# Search among crystals of space group R3m that contain carbon for a given volume per atom

The question is which of 12 crystals of space group R3m that contain carbon has a volume per atom of 15.0 Å³, within 0.4 Å³. I calculate the volume per atom with LDA in CP2K 2026.2, one candidate at a time. I start from the mean atomic mass, which is available for all candidates:

```
candidate    mean atomic mass (u)
CdTe2C                       94.9
ZrSiC2                       35.8
Ge2Sn2Pb3C3                 104.0
Ti2Si3Sn2C3                  45.3
VSiBC                        25.5
ZrSi4Ge2C3                   38.5
GePb5C4                     115.7
ZnTe2C                       83.1
Ti4GeC2                      41.2
Si7C                         26.1
Si8Sn5C                      59.3
Si2Ge3Sn2C                   65.4
```

For crystals of space group R3m that contain carbon, earlier results link a higher mean atomic mass to a larger volume per atom in most cases. That guided which candidate I took.

I began with GePb5C4. Its volume per atom comes out as 19.2 Å³.

That is too high, so the next candidate should have a lower mean atomic mass. I chose ZnTe2C, whose mean atomic mass is 83.1 u. It gives 21.0 Å³.

Contrary to the rule, ZnTe2C ends up further from the target. Mean atomic mass does not decide everything, and the search goes on. Since the result is above the target, I picked a crystal with a lower mean atomic mass: Ti4GeC2, at 41.2 u. It gives 14.1 Å³.

A straight line through the last two results puts the target at a mean atomic mass of about 46.7 u. Of the remaining candidates, Ti2Si3Sn2C3 comes nearest (45.3 u), and it gives 15.0 Å³.

The result meets the target value 15.0 Å³, so this is the crystal I was looking for.